## Finding the pressure that gives KI (rock salt) a set mean nearest-neighbour distance

We want the pressure at which the mean nearest-neighbour distance of KI (rock salt) reaches 3.44 Å, within 0.01 Å. r2SCAN calculations in VASP answer this. Our data set gives results at 0, 1.5, 3 and 4.5 GPa only.

We start at 0 GPa. The result is 3.55 Å.

Our current result is too high. Because pressure usually brings the atoms closer together, we choose 1.5 GPa next. That run gives 3.44 Å. That is close enough to 3.44 Å, and we stop here after two runs.